**InSb (zinc blende): adjusting isotropic strain to reach a wanted volume per atom**

At what isotropic strain does the volume per atom of InSb (zinc blende) come to 34.0 Å³, within 0.1 Å³? Calculations with r2SCAN in the unnamed plane-wave code will settle this. We should keep in mind that runs can only be made at the following settings: -1.47, -1.21, 0, +0.82 and +2.45 %.

At -1.47 %, the starting point, the result is 33.7 Å³. The value so far is too low. Since a stretched lattice has more volume per atom, the next setting should lie on the side this indicates, and so we take 0 %, which gives 35.2 Å³.

Treating the last two runs as lying on a straight line, the target falls at about -1.18 %. At -1.21 %, the nearest available setting, we find 34.0 Å³. The result is close enough to the target of 34.0 Å³, and no further runs are needed.

The following table gathers the runs from the preceding steps, kept in their original order.

```
strain (%)	volume per atom (Å³)
-1.47	33.7
0	35.2
-1.21	34.0
```